The question was which biaxial strain in the (001) plane brings the mean nearest-neighbour distance of Pd4Mo (I4/m) to 2.7205 Å, give or take 0.0003 Å. I answered it with r2SCAN runs in VASP. Keep in mind that the settings are limited to 0, +1, +2 and +3 %.

First I tried 0 %. The result was 2.7210 Å.

My first run was at an end of the range. The value came out too high. That leaves settings on one side only, so I moved to +2 %. It gives 2.7165 Å.

The runs at 0 % and +2 % bracket the target. Next was +1 %, in between. That gave 2.7203 Å.

This lies within the tolerance of the target. The search took three runs.